## Search among crystals that contain manganese for a target maximum atomic spin moment

The aim is to find, among 11 crystals that contain manganese, one with a maximum atomic spin moment of 3.754 μB within 0.070 μB. Candidates are calculated one at a time with PBE in GPAW. The density of states near the Fermi level of every candidate is known from previous calculations and is tabulated as follows.

```
candidate	structure	DOS within 0.2 eV of the Fermi level (states/eV per atom)
MnAlNiPd	P4mm	0.540
MnCoB	Fmmm	0.824
Mn3CoTe4	P-3m1	0.783
Mn6AlBSb	P-6	0.987
Li2MnSn	Heusler	0.506
Mn7Co	Pmmm	1.202
MnFeSb2O6	Cm	0.351
Li3Mn2Zn3	P4mm	0.620
Mn3FeGe4	R3	0.523
MnFeCo3Pd3	P4mm	0.937
Mn2PdRh	P4/mmm	0.582
```

Previous calculations on crystals that contain manganese show a tendency for the maximum atomic spin moment to be smaller when the density of states near the Fermi level is higher, and this informs the selection. The search begins with MnCoB. Its maximum atomic spin moment is calculated as 1.209 μB. Since the result is too low, MnFeSb2O6 is chosen next for its lower density of states near the Fermi level of 0.351 states/eV per atom. The result is 3.708 μB. This lies within the tolerance of the target, and the crystal is the one looked for. The search ends after two runs.